Determination of the biaxial strain in the (010) plane that yields a target mean nearest-neighbour distance in MnZnS2 (Cm)

We determine the biaxial strain in the (010) plane at which the mean nearest-neighbour distance of MnZnS2 (Cm) reaches 2.336 Å to within 0.002 Å, using PBEsol calculations performed with SIESTA 5.4.2. Calculations could be carried out only at -2, -1, 0, +1 and +2 %.

The search starts at +1 % and returns 2.328 Å. The value obtained so far is too low. Since stretching a crystal usually moves its atoms apart, the next run used +2 %, which gave 2.337 Å. The value thus meets the target of 2.336 Å within the stated tolerance, and the search ends here after two runs. Between the runs, a value of exactly 2.336 Å is expected near +1.89 %.